Question: at which biaxial strain in the (0001) plane does the in-plane stress of GaInSbP (P3m1) reach -1.523 GPa, within 0.200 GPa? Calculations with PBEsol in VASP 6.6.1 answer it. Runs are possible only at -2, -1, +1 and +2 %.

At -2 %, the first result is -1.985 GPa. The value so far is too low. Since more stretching needs more tensile stress, the next run uses -1 %. It gives -0.987 GPa. The search ends without a match. The target of -1.523 GPa lies between the results for -2 % and -1 %, two neighbouring settings, yet both miss by more than the tolerance. -2 % comes closest and gives -1.985 GPa. Linear interpolation puts the target at about -1.5 %.